We search among 10 crystals that contain boron for one with a band gap of 2.538 eV within 0.100 eV, computing one candidate after the other with HSE06 in VASP 6.6.1. The calculations start from structures already relaxed with r2SCAN. We start from the known mean atomic mass of all candidates:

| candidate | structure | mean atomic mass (u) |
|---|---|---|
| AlBP2 | Pmn2_1 | 24.9 |
| GaBP2 | P-4m2 | 35.6 |
| AlB2AsP2 | I-4m2 | 30.9 |
| AuBS2 | I-42d | 68.0 |
| Al2GaIn4B3Sb10 | C2 | 91.6 |
| Al5BP6 | P3m1 | 27.6 |
| CuBSeS | P-4 | 46.3 |
| KBe2BO3F2 | R-3c | 17.1 |
| ScAl2BN4 | P3m1 | 20.7 |
| MoB2 | P6/mmm | 39.2 |

Among crystals that contain boron, a higher mean atomic mass mostly goes with a smaller band gap, according to earlier results. This guides our choice of candidates. The first candidate is KBe2BO3F2, and its band gap comes out as 8.187 eV. We need a higher mean atomic mass and take AuBS2, with 68.0 u. It returns 2.536 eV. This meets the target 2.538 eV, so this crystal is the one we look for. The search ends after two runs.